What share of Hf replaced by Zr brings the lattice parameter c of HfWN2 (P-6) to a target value

At what share of Hf replaced by Zr does HfWN2 (P-6) get a lattice parameter c of 5.890 Å, within 0.002 Å? Calculations with BEEF-vdW in VASP 6.6.1 answer that. Runs were only possible at 0, 33.3, 66.7 and 100 %, so the answer is limited to those points.

At 66.7 %, the first calculation comes out at 5.884 Å. Since the value is too low and a single point gives no direction, I tried 100 % next, which gives 5.894 Å. Neither 66.7 % nor 100 % gets within tolerance, although 5.890 Å lies between their results and no setting sits between them. Best of the two is 100 % with 5.894 Å. Linear interpolation suggests the target corresponds to about 87 %.